Among 10 crystals of space group F-43m, I wanted one with a mean nearest-neighbour distance of 2.11 Å, to within 0.04 Å. The mean nearest-neighbour distance was calculated with PBE in SIESTA for one candidate at a time. The table below lists the mean atomic mass of each candidate, which was already known.

```
candidate,mean atomic mass (u)
BaCaFeH6,27
Mg2GaTl,81
MnCoIrSi,84
SrCaHfGeO6,47
HfTiO4,48
Li2CuSb,50
BaSrFeH6,32
BaMgFeH6,25
MnCoNiSi,50
CaTaNbO6,46
```

The choice follows a trend seen earlier among crystals of space group F-43m, where a higher mean atomic mass mostly goes with a larger mean nearest-neighbour distance. The first candidate is MnCoNiSi, and its mean nearest-neighbour distance comes out as 2.46 Å. Above the target, so I went to a lower mean atomic mass. BaSrFeH6 (32 u) gives 1.87 Å. By a straight line through the two latest results, the target lies near a mean atomic mass of 39 u. So next is CaTaNbO6, at 46 u: 2.07 Å. That is close enough to 2.11 Å, so the search ends with this crystal.